# Finding the biaxial strain in the (001) plane that gives Ba2IrO4 (I4/mmm) a target volume per atom

The question is which biaxial strain in the (001) plane gives Ba2IrO4 (I4/mmm) a volume per atom of 14.8 Å³, within 0.1 Å³. Runs at several settings with LDA in SIESTA answer it. For reference, the available settings are -1, 0, +1 and +2 %, and no others.

A first run is made at -1 %. The result is 14.4 Å³. The value so far is too low. Since stretching a crystal usually gives it more volume, the next run moves to +1 %, which gives 14.8 Å³. This falls within the tolerance, so the search is complete.